### Finding a crystal with a chosen density among crystals of space group P6/mmm

I searched 12 crystals of space group P6/mmm for a density of 2.90 g/cm³, allowing 0.50 g/cm³ either way, calculating one candidate at a time with revPBE in the unnamed plane-wave code. I already had the mean atomic mass of each candidate. The list follows.

```
candidate  mean atomic mass (u)
Ga                         69.7
Sb                        121.8
Co                         58.9
Zr                         91.2
La                        138.9
CrB2                       24.5
Ta                        180.9
Ba                        137.3
Ir                        192.2
Y                          88.9
Tl                        204.4
B                          10.8
```

I chose candidates using a trend from earlier results for crystals of space group P6/mmm. Within this group, a higher mean atomic mass is mostly accompanied by a higher density. For the first candidate, La, I obtained 5.97 g/cm³. The result was above the target, so the next run was Zr, with its lower mean atomic mass of 91.2 u. It gave 6.44 g/cm³. Against the rule of thumb, Zr took the value further from the target. The mean atomic mass evidently does not decide everything, but I continued the search. Since the result was too high, the next candidate needed a lower mean atomic mass. I chose Co, with 58.9 u, and got 9.10 g/cm³. With Co the value moved away from the target, which the rule of thumb did not predict. The mean atomic mass is not the whole story, and I continued. Since the result was too high, the next candidate needed a lower mean atomic mass. I chose B, with 10.8 u, and got 2.65 g/cm³. The value is close enough to 2.90 g/cm³, so this crystal is the one I wanted, found after four runs.